Using MACE-MPA-0 in MACE, we calculate the volume per atom of Al3Pt2 (P-3m1) at several values of the biaxial strain in the (0001) plane until it reaches 16.457 Å³, within 0.060 Å³. Here the available settings are -3, -1.5, 0, +1.5 and +3 %, and results exist for no others.

We begin at −3 % and obtain 15.678 Å³. We know that stretching a crystal usually gives it more volume. With the value so far too low, this tells us to continue with 0 %, and that run yields 16.159 Å³.

Taking the last two runs as points on a straight line puts the target at roughly +1.9 %. Running at +1.5 %, as near to that as the settings allow, gives 16.458 Å³. Since this lies within the tolerance of the target value, we stop here, having made three runs in total.